This search asks which biaxial strain in the (001) plane gives GeSnO2 (P4/nmm) a density of 5.72 g/cm³, with a tolerance of 0.01 g/cm³. The answer comes from a series of calculations with rev-vdW-DF2 in Quantum ESPRESSO 7.5. Only -0.8, 0, +0.8 and +1.6 % are available as settings for the runs, and any answer must be chosen from among them.

Our first calculation, at 0 %, yields 5.78 g/cm³. With a value that is too high, we can use what physics tells us to pick the next setting. In this case stretching a crystal usually lowers its density, which points toward +1.6 %, and that setting gives 5.66 g/cm³. If we draw a straight line through the two most recent results, it meets the target near +0.80 %. We therefore run at +0.8 %, the closest available setting, and get 5.72 g/cm³. This is close enough to 5.72 g/cm³ to count as a match, so no further runs are needed. In total we made three runs.